**Finding a crystal with the wanted elastic constant C33 among crystals of space group I-4**

Which of 11 crystals of space group I-4 has an elastic constant C33 of 67.71 GPa, within 1.00 GPa? We calculate the elastic constant C33 one candidate at a time with PET-OMAD-S in UPET.

The table below lists the mean nearest-neighbour distance of each candidate from earlier calculations.

| candidate | mean nearest-neighbour distance (Å) |
|---|---|
| Ga2HgTe4 | 2.66 |
| ZnAlGaSe4 | 2.42 |
| BPS4 | 1.94 |
| Ga2HgS4 | 2.32 |
| HfSnSe4 | 2.52 |
| MgCu2GeSe4 | 2.41 |
| Ga2CdSe4 | 2.45 |
| Ga2HgSe4 | 2.46 |
| ZnGaInTe4 | 2.67 |
| Ag2SnPbTe4 | 2.81 |
| HfZnCu2Se4 | 2.42 |

Earlier results for crystals of space group I-4 suggest a rule of thumb. If the mean nearest-neighbour distance is larger, the elastic constant C33 is mostly lower, and this steers the search. The first candidate is MgCu2GeSe4, and its elastic constant C33 comes out as 82.90 GPa. The result is too high. Next comes Ga2HgTe4, whose mean nearest-neighbour distance is larger at 2.66 Å, and it yields 48.35 GPa. A straight line through the last two results puts the target at a mean nearest-neighbour distance of about 2.52 Å. Of the crystals left, HfSnSe4 comes nearest, with 2.52 Å. It gives 24.86 GPa. Contrary to the rule of thumb, the value for HfSnSe4 lies further off, so the mean nearest-neighbour distance is not the whole story. Since the value is too low, we try ZnAlGaSe4, which has a smaller mean nearest-neighbour distance (2.42 Å). It gives 68.14 GPa. The search therefore ends with this crystal as the one we are looking for.